# TaSiGe (P3_212): finding the biaxial strain in the (11-20) plane that gives a chosen density

We want to find the biaxial strain in the (11-20) plane at which TaSiGe (P3_212) has a density of 9.90 g/cm³, allowing a tolerance of 0.02 g/cm³. The calculations use PBE in CP2K. The available settings for this search are -1, 0, +1 and +2 %, so the answer has to be taken from these alone.

The first run, at -1 %, gives 10.19 g/cm³.

With the value too high, the choice of the next setting follows from the fact that stretching a crystal usually lowers its density. Accordingly, 0 % is tried next, and it yields 10.04 g/cm³.

From a straight line through the latest two values, the target falls at roughly +0.9 %. Running the nearest setting, +1 %, gives 9.89 g/cm³.

The result is close enough to the target of 9.90 g/cm³, and the search stops after three runs.